Pressure as a route to a target band gap in VCuBr2F (P2/m)

At which pressure does the band gap of VCuBr2F (P2/m) reach 0.99 eV, within 0.01 eV? Calculations with PBEsol+U in VASP answer this. Prior to the calculations, r2SCAN was used to relax the crystal structures. Runs could be performed at 0, 2.5, 5 and 10 GPa and at no other settings.

Starting at 0 GPa, the value obtained is 0.89 eV. With the first run placed at the extreme end of the range and its result too low, the search could only move in one direction. 2.5 GPa was therefore tried next, giving 0.94 eV.

The last two runs, joined by a straight line, point to about 5.0 GPa. The closest available setting, 5 GPa, gives 0.98 eV. Since this is within the tolerance of the target value, the search was complete after three runs.